I went looking among 9 crystals that contain germanium for one with a mean nearest-neighbour distance of 2.4126 Å (tolerance 0.0300 Å), running VASP 6.6.1 with r2SCAN on one candidate after another.

These are the candidates, each with its known mean atomic mass:

```
candidate     structure  mean atomic mass (u)
Ge2PbTe2Se           Cm                   114
Zr3Si6Ge3N16         P1                    32
Ba2GeSe2S2       P2_1/m                    81
Zr3Ge3N8            P-6                    43
ZrSi3Ge4             Cm                    58
Cs3AuGe4           Pmmn                   111
TaSi2Ge2C            Cm                    66
Si2GeSnC2         I-4m2                    45
TiTaSiGe           Pmmn                    82
```

From what we already know about crystals that contain germanium, a larger mean nearest-neighbour distance usually comes with a higher mean atomic mass. That guided the next pick.

I began with Zr3Si6Ge3N16 and found a mean nearest-neighbour distance of 1.7700 Å. That was too low. I tried Ba2GeSe2S2 next, with a mean atomic mass of 81 u, which is higher, and found 2.5218 Å. The result exceeded the target, and a candidate with a lower mean atomic mass was chosen, TaSi2Ge2C at 66 u. This gave 2.0905 Å. In short, the search is over and nothing matched. The rule behind the search, together with what I have seen so far, puts the wanted mean atomic mass between 66 u and 81 u. Not one of the candidates left to try lies between those values. Across three runs, the closest I came was Ba2GeSe2S2, at 2.5218 Å.